Calculations with rSCAN in GPAW are used to find the strain along [001] under uniaxial stress at which the effective hole mass of Li3PSe2S2 (Fmm2) comes to 1.22 mₑ, within 0.02 mₑ. The crystal structures had been relaxed with PBE before these calculations were made. The runs are limited to -4.5, -3, -1.5 and 0 %, and no other settings can be calculated.

A first run was made at 0 %, giving 1.48 mₑ.

The first run was made at an end of the available range, and the value obtained was too high. Only settings on one side therefore remain, and −3 % is used next. A value of 1.22 mₑ is obtained. The value is accepted, since it falls within the tolerance of the target. The search ends after two runs.